For Ca2Mg4Bi3As (Cm), the strain along [001] under uniaxial stress that gives a uniaxial stress of −0.590 GPa within 0.100 GPa is determined with MACE-MPA-0, using MACE 0.3.16. Calculations can be carried out at -2.4, -1.2, +1.2 and +2.4 % and at no other settings.

The search is started at −2.4 %, where −1.305 GPa is obtained. The value obtained so far is too low. Since more stretching needs more tensile stress, +1.2 % was run next, and 0.620 GPa was obtained.

The last two runs, joined by a straight line, point to about −1.1 %. The nearest setting that can be used is −1.2 %, where −0.640 GPa is found. With −0.640 GPa at −1.2 %, the target is reached.